**Search of crystals of three elements for a given mean nearest-neighbour distance**

Among 13 crystals of three elements, one with a mean nearest-neighbour distance of 2.860 Å, within 0.020 Å, is sought. Candidates are calculated one at a time with PET-OMAD-S in UPET. Already known for all candidates is the mean atomic mass:

| candidate | structure | mean atomic mass (u) |
|---|---|---|
| SiH2S | P4/mmm | 16 |
| ZnAlRh2 | P4/mmm | 75 |
| ZrHfIn | Ima2 | 128 |
| In2PBr | Pmn2_1 | 85 |
| ScPbS2 | P4/mmm | 79 |
| CaSnPb2 | P4/mmm | 143 |
| Ga5InAs6 | Pmm2 | 76 |
| Ca3CdO4 | Cmmm | 37 |
| Si5Ge7Sn2 | Imm2 | 63 |
| Cd3HgTe4 | P3m1 | 131 |
| HfAgSi2 | P4/nmm | 86 |
| Al3GaAu2 | Pn-3m | 91 |
| Ti5Al2C3 | R-3m | 33 |

For crystals of three elements, earlier results link a higher mean atomic mass mostly to a larger mean nearest-neighbour distance. The search uses this to choose candidates. The search starts with ScPbS2, whose mean nearest-neighbour distance comes out as 2.783 Å. To bring the value up, HfAgSi2 with a higher mean atomic mass (86 u) is calculated next: 2.678 Å. HfAgSi2 moved the result away from the target, so the mean atomic mass is not the only factor. The search continues. To bring the value up, Al3GaAu2 with a higher mean atomic mass (91 u) is calculated next: 2.606 Å. With Al3GaAu2, the result moves away from the target despite its mean atomic mass. The search proceeds. Since the value is too low, the search moves to a higher mean atomic mass: ZrHfIn (128 u), giving 2.863 Å. The value falls inside the tolerance, so the search stops with this crystal.